## Finding a crystal with a set Fermi velocity among crystals with the fcc structure

Task: among 11 crystals with the fcc structure, find one with a Fermi velocity of 6.50 ×10⁵ m/s ± 0.40 ×10⁵ m/s. Each candidate is calculated separately with LDA in GPAW 26.7.0. The candidates and their volumes per atom, as obtained in earlier calculations:

```
candidate,volume per atom (Å³)
Ti,15.963
Mo,15.180
Nb,17.605
La,32.603
Ag,16.016
Mn,10.102
Sb,25.519
Sn,25.636
Fe,9.660
Ta,17.737
Li,19.091
```

Earlier results for crystals with the fcc structure show that those with a larger volume per atom mostly have a higher Fermi velocity. This guides the choice of candidates.

The first candidate is Nb, with a Fermi velocity of 5.25 ×10⁵ m/s. Below the target. Next is Li, whose volume per atom is larger at 19.091 Å³, with a result of 7.79 ×10⁵ m/s. A straight line through the last two results gives a target volume per atom of about 18.336 Å³. Ta, at 17.737 Å³, is the closest one left and yields 5.83 ×10⁵ m/s. The search for the target of 6.50 ×10⁵ m/s ends without a result. Based on the results and the guiding rule, the volume per atom should be between 17.737 Å³ and 19.091 Å³. None of the untried candidates has a value there. The best result was 5.83 ×10⁵ m/s, for Ta.